Which strain along [11-20] under uniaxial stress gives GaAs (wurtzite) a volume per atom of 21.98 Å³, within 0.01 Å³? Runs with LDA in VASP settle this. Only -2.25, -1.5, -0.75 and 0 % may be used as settings for the runs.

A first calculation at 0 % yields 22.07 Å³. The value so far is too high. Since stretching a crystal usually gives it more volume, the next setting to try is −0.75 %, which gives 21.98 Å³. That is close enough to the target, so we stop here.